Task: among 13 crystals that contain niobium, find one with a formation energy of -0.756 eV/atom, within 0.020 eV/atom. Each candidate is calculated separately with PBE+D3(BJ) in GPAW.

Earlier calculations give the mean nearest-neighbour distance of each candidate, listed in the table below.

```
candidate,mean nearest-neighbour distance (Å)
TaNbW2SeS7 (Pm),2.44
NbSbBr (P3m1),2.74
NbSnS4 (P-6m2),2.54
NbSn2Se2S4 (Cm),2.53
TaNbSe2S2 (P3m1),2.51
Nb2TeSe3 (P-3m1),2.62
ZrNb4TeSe9 (P3m1),2.62
NbGaSe4 (P2/m),2.56
NbMoSn2S8 (Pmm2),2.47
TaNbTe2Se2 (P-6m2),2.69
Ti2NbMoS8 (P-6m2),2.43
NbPS4 (P-6m2),2.44
NbMo3S8 (P-6m2),2.42
```

Among crystals that contain niobium, earlier results show that a larger mean nearest-neighbour distance mostly goes with a higher formation energy. We use this to choose the next candidate.

As a first candidate, TaNbTe2Se2 gives -0.577 eV/atom. With the value above the target, Nb2TeSe3 is chosen for its smaller mean nearest-neighbour distance of 2.62 Å. It yields -0.755 eV/atom. Since the result lies within the tolerance, the search is over and this crystal is the one sought.